A worked search: shear modulus across crystals that contain bismuth

The task is to find which of 9 crystals that contain bismuth has a shear modulus of 12.9 GPa, within 0.4 GPa. We shall calculate the shear modulus with r2SCAN+D3(BJ) in VASP, taking one candidate after another. Earlier calculations give the formation energy for every candidate, as shown here.

| candidate | formation energy (eV/atom) |
|---|---|
| BiSbTe3 (R3m) | -0.20 |
| BiSbS3 (R3m) | -0.38 |
| BiSbSe2S (P2/m) | -0.38 |
| Bi2O3 (Fd-3m) | -1.31 |
| Bi2Te2S (R-3m) | -0.36 |
| BiSbSe3 (R3m) | -0.35 |
| GeBiTe3 (P-31m) | -0.19 |
| SiBiTe3 (P-31m) | -0.22 |
| SiGeBi2Te6 (P31m) | -0.20 |

In earlier results for crystals that contain bismuth, the formation energy and the shear modulus mostly move in opposite directions, with a higher formation energy going with a lower shear modulus. This tells us which candidate to pick. Our first calculation is for BiSbS3, and it gives 22.2 GPa. Too high. Following the rule of thumb, we move to a higher formation energy and try BiSbTe3 (-0.20 eV/atom), which gives 19.9 GPa. Since the value is too high, we look for a higher formation energy. GeBiTe3 has -0.19 eV/atom, and its result is 12.6 GPa. That is close enough to the target of 12.9 GPa, so the search ends with this crystal.